## Finding the share of Co replaced by Ni that gives CoSi2 (fluorite) a target linear thermal expansion coefficient at 300 K

The study seeks the share of Co replaced by Ni at which CoSi2 (fluorite) has a linear thermal expansion coefficient at 300 K of 9.51 ×10⁻⁶/K, within 0.10 ×10⁻⁶/K. We run PBEsol in VASP to find it. Runs are available at 0, 25, 50, 75 and 100 % and at no other setting.

We start at 75 % and obtain 9.29 ×10⁻⁶/K. The first value falls below the target, and a single run leaves the direction open. A run at 25 % gives 8.15 ×10⁻⁶/K.

The value moves away from the target, so the next run lies on the other side, at 100 %, and yields 9.92 ×10⁻⁶/K. The search ends without a suitable setting. The target of 9.51 ×10⁻⁶/K lies between the results for 75 % and 100 %, which are neighbours, but neither falls within the tolerance. The closest is 75 %, with 9.29 ×10⁻⁶/K, and a straight line between the two results reaches the target at about 84 %.